**Search over pressure for a target volume per atom of ZnW6SiSe6 (P-6)**

It is to be determined at which pressure the volume per atom of ZnW6SiSe6 (P-6) is 19.680 Å³, with a tolerance of 0.100 Å³. GFN1-xTB calculations in tblite 0.8.0 are used for this. Runs are possible at 0, 3, 6 and 9 GPa and at no other settings.

A first run was made at 0 GPa, giving 19.915 Å³. It is known that pressure lowers the volume per atom. As the current value is too high, 3 GPa is chosen for the next run, and a value of 19.253 Å³ is obtained. Neither 0 GPa nor 3 GPa gives a result within the tolerance, although the target of 19.680 Å³ lies between their results and no setting exists between them. The setting 0 GPa comes closest, with 19.915 Å³. A linear estimate puts the target at about 1.1 GPa.